### Which strain along [0001] under uniaxial stress gives Ca2HN (P-3m1) the wanted maximum zone-centre phonon frequency without LO shift

The target is a maximum zone-centre phonon frequency without LO shift of 792.5 cm⁻¹ for Ca2HN (P-3m1), within 2.0 cm⁻¹, and the setting to find is the strain along [0001] under uniaxial stress. The runs used PBEsol in VASP. The setup allows runs at -3, -2, -1 and 0 % and at no other settings.

At 0 %, the first run gives 759.8 cm⁻¹.

With the first run at the limit of the range giving a value that was too low, every remaining setting lies on one side of it. Next in line was -2 %, which gave 792.6 cm⁻¹. This meets the target of 792.5 cm⁻¹ within the tolerance, and the search stops after two runs.